I wanted to find out which of 10 crystals that contain magnesium had an effective electron mass of 1.0 mₑ, within 0.1 mₑ. The candidates were calculated one at a time with PBE in SIESTA.

Before the search, the minimum direct gap of each candidate was collected from earlier calculations:

| candidate | minimum direct gap (eV) |
|---|---|
| LuYMgO4 (I4mm) | 3.4 |
| MgZnSe2 (P-4m2) | 1.8 |
| Mg2SnO4 (spinel) | 1.7 |
| Mg3CdSe2S2 (P3m1) | 2.2 |
| MgZn2O3 (P3m1) | 1.4 |
| MgCN2 (R-3m) | 4.7 |
| MgCd4S5 (R3m) | 1.5 |
| Mg3CdSi2Ge2N8 (P1) | 2.6 |
| Mg3Zn2O5 (R-3m) | 2.4 |
| Mg4TiSiO8 (F-43m) | 4.5 |

Earlier results showed a trend for crystals that contain magnesium: those with a larger minimum direct gap mostly had a larger effective electron mass. This guided which candidate was tried.

The first calculation was for MgZn2O3, and the result was 0.2 mₑ.

This was too low, so a crystal with a larger minimum direct gap was chosen next: Mg4TiSiO8, whose minimum direct gap was 4.5 eV. It gave 1.0 mₑ.

The result was within the tolerance, so this crystal was the one looked for.